**Identifying a crystal with a specified ionisation energy among films that contain lead**

Among 11 films that contain lead, one with an ionisation energy of 4.74 eV within 0.05 eV is sought. Each candidate is calculated separately using PBEsol in GPAW.

For each candidate, the band gap is already known from earlier calculations and is shown in the table.

```
candidate         crystal structure    film  band gap (eV)
Pb2SeS(11-20)                  R-3m   4.3 Å          1.613
PbGeO3(001)                    C2/m   6.7 Å          1.875
CdPbSeS(11-20)                  R3m   8.2 Å          1.201
PbCl2(100)                     Pnma   7.5 Å          2.756
PbHCl(11-20)               P6_3/mmc   3.9 Å          1.065
CdPbTe2(11-20)                 R-3m   8.8 Å          0.483
CsPbBr3(010)                   Pnma   9.1 Å          3.147
Pb4Se3S(110)                 P4/mmm   6.0 Å          1.196
Pb6SeS5(010)                   C2/m  12.6 Å          0.896
Pb3Te2S(100)                 I4/mmm   8.9 Å          0.669
CdPb2SeS2(10-10)              P-3m1   7.1 Å          1.048
```

For films that contain lead, earlier results indicate that the ionisation energy is mostly higher when the band gap is larger. This rule guided the next choice.

Starting with Pb2SeS(11-20), the calculated ionisation energy is 4.82 eV.

The value is above the target, and CdPbSeS(11-20), with a smaller band gap of 1.201 eV, is tried next. It gives 4.88 eV.

Contrary to the rule of thumb, CdPbSeS(11-20) gives a value further from the target, so band gap is not the only factor. Because the result is too high, CdPb2SeS2(10-10) is calculated next, as its band gap of 1.048 eV is smaller. It gives 5.07 eV.

For CdPb2SeS2(10-10), the result moved away from the target despite the rule of thumb. This indicates that band gap alone is not decisive. Because the result is too high, CdPbTe2(11-20) is calculated next, as its band gap of 0.483 eV is smaller. It gives 4.73 eV.

With this result the search is complete: this crystal is the one required.